Using PET-MAD-S 1.6 in UPET, we will calculate the volume per atom of 12 crystals that contain gallium one by one until we find one at 21.80 Å³, allowing a deviation of 0.70 Å³.

To guide the choice, the table below gives the known mean atomic mass for every candidate.

| candidate | mean atomic mass (u) |
|---|---|
| Sc3GaC (Pm-3m) | 43.32 |
| LiGaO2 (P6_3/mmc) | 27.17 |
| AlGa4Sb5 (I-4m2) | 91.47 |
| GaIn3S4 (Cmmm) | 67.80 |
| GaIr (Pnma) | 130.97 |
| AlGaCo2 (P4/mmm) | 53.64 |
| Ga4SbAs2P (Pm) | 72.68 |
| GaInTeSe (Fmmm) | 97.78 |
| Al2GaIn2Sb3As2 (Pm) | 86.85 |
| Sc3GaN4 (I4/mmm) | 32.58 |
| AlGaIn2Sb4 (Cm) | 101.67 |
| Ga4As3P (P3m1) | 66.83 |

Among crystals that contain gallium, those with a higher mean atomic mass have mostly shown a larger volume per atom in earlier results. That rule guides the choice here.

The first candidate is AlGaCo2, and its volume per atom comes out as 11.35 Å³. Because the result is too low, we choose GaInTeSe, whose mean atomic mass of 97.78 u is higher. Its result is 28.73 Å³. Using a straight line through the two latest results, the estimate is a mean atomic mass of about 80.18 u. Of the candidates left, Al2GaIn2Sb3As2 (86.85 u) is closest, and its result is 28.74 Å³. Here Al2GaIn2Sb3As2 breaks the rule of thumb, since its result lies further from the target. This shows that mean atomic mass is not everything, so we keep searching. Because the result is too high, we choose Ga4As3P, whose mean atomic mass of 66.83 u is lower. Its result is 22.16 Å³. That value is close enough to the target of 21.80 Å³, and this crystal is the one the search was after. It took four runs.